## Search among crystals that contain rhodium for a given volume per atom

Among 15 crystals that contain rhodium, the workflow seeks one with a volume per atom within 0.200 Å³ of 13.877 Å³, calculating the volume per atom with PBEsol in the unnamed plane-wave code for one candidate at a time.

The mean atomic mass is available for all candidates beforehand:

| candidate | structure | mean atomic mass (u) |
|---|---|---|
| CoRh | R-3m | 81 |
| Mg2FeNi4RhC2 | I4/mmm | 47 |
| CoCu4Ag2Rh | P4/nmm | 79 |
| Rh3Mo | Cu3Au type | 101 |
| ErRh3C | Pm-3m | 98 |
| PtRh | P-3m1 | 149 |
| Al10Cu3PtRh | Pm | 51 |
| TiAl2Rh | P-6m2 | 51 |
| NaLi2Lu3Rh3Sb3 | Imm2 | 103 |
| MnAlNiRh | Pmmm | 61 |
| RhSb2 | P2_1/c | 115 |
| Ag3Rh3Sb2 | P4mm | 109 |
| Co3Rh | Cu3Au type | 70 |
| Al2RhIr | P3m1 | 87 |
| Nb6CoRh | P-4m2 | 90 |

For crystals that contain rhodium, the volume per atom is mostly larger where the mean atomic mass is higher, according to earlier results. The next candidate is chosen on this basis.

1. First, Co3Rh is calculated. Its volume per atom is 11.352 Å³.
2. The result lies below the target, so the search moves to a higher mean atomic mass. ErRh3C, at 98 u, gives 13.903 Å³.

This is the crystal being looked for. The search ends after two runs.